For TaCu (R-3m), we look for the thickness of a film with (11-20) faces that brings the mean nearest-neighbour distance to 2.63 Å, allowing a tolerance of 0.01 Å. Each run is a calculation with PET-MAD-S 1.6 in UPET 0.3.1. We should keep in mind that runs can only be made at the following settings: 5.5, 6.9, 8.3 and 9.7 Å.

At 6.9 Å, the starting point, the result is 2.60 Å. The value is below the target. With a single point the direction is not yet known, so a second run follows at 8.3 Å. It gives 2.61 Å. We are closer, though not yet there. Continuing to 9.7 Å, we find 2.63 Å. The result is close enough to the target of 2.63 Å, and no further runs are needed.